A search over the share of Ni replaced by Cu for the lattice parameter a of FeNi (P4/mmm)

The lattice parameter a of FeNi (P4/mmm) depends on the share of Ni replaced by Cu, and the task is to find the setting at which it equals 2.517 Å within 0.001 Å. All calculations use EAM in LAMMPS. It should be kept in mind that the runs are restricted to the settings 0, 6.25, 12.5 and 25 %.

The search begins at 0 %, where the result is 2.511 Å. With the first run at an extreme setting and its value too low, all remaining choices lay on one side. Of these, 12.5 % was taken next. Its result was 2.517 Å. The value now agrees with the target of 2.517 Å within the tolerance, and the search is complete after two runs.